So for Al2Ni (CdI2 type), we're looking for the share of Al replaced by Cd where the lattice parameter a comes out at 2.7942 Å, within 0.0020 Å. The runs are PBEsol, done in Quantum ESPRESSO. Runs are possible at 0, 5.56, 12.5 and 25 %. That's the full list.

Let's begin at 12.5 %. We get 2.8061 Å. The value is too high. To see which way it moves, we need a second run. At 25 % it's 2.8191 Å. Put a straight line through those two points. The target sits at roughly 1.1 %. We run 0 %, the nearest setting, and get 2.7784 Å. Between 0 % and 12.5 % the value crosses the target. So 5.56 % is next. It comes out at 2.7932 Å. That is inside the tolerance. We end the search after four runs. Interpolated between the runs, the setting for exactly 2.7942 Å is about 6.10 %.